# What biaxial strain in the (0001) plane gives Sr2TaBiO6 (R-3) the electronic permittivity we want?

We want the biaxial strain in the (0001) plane at which Sr2TaBiO6 (R-3) has an electronic permittivity of 5.60, to within 0.01, and we find it with PBEsol calculations in VASP. Only 0, +1, +2 and +3 % are available as settings for the runs.

The first run, at 0 %, gives 5.53. The opening run sat at one end of the range of settings, and its value was too low. With only one direction left to explore, we move to +2 %, which produces 5.60. With this result inside the tolerance, the search is complete after two runs.